# Search over pressure for a target mean nearest-neighbour distance in K2Na2I2O (I4/mmm)

Using VASP with PBEsol, we locate the pressure at which K2Na2I2O (I4/mmm) reaches a mean nearest-neighbour distance of 2.5106 Å to within 0.0090 Å. The available settings are limited to 0, 1, 2 and 4 GPa.

Our starting point is 2 GPa, with a result of 2.5259 Å.

We know that pressure usually brings the atoms closer together. As the present value is too high, the search continues with 4 GPa and obtains 2.4823 Å.

The search ends without a match. The neighbouring settings 2 GPa and 4 GPa bracket the target of 2.5106 Å, yet both results lie outside the tolerance. 2 GPa comes closest, at 2.5259 Å, and a straight line between the two results crosses the target near 2.7 GPa.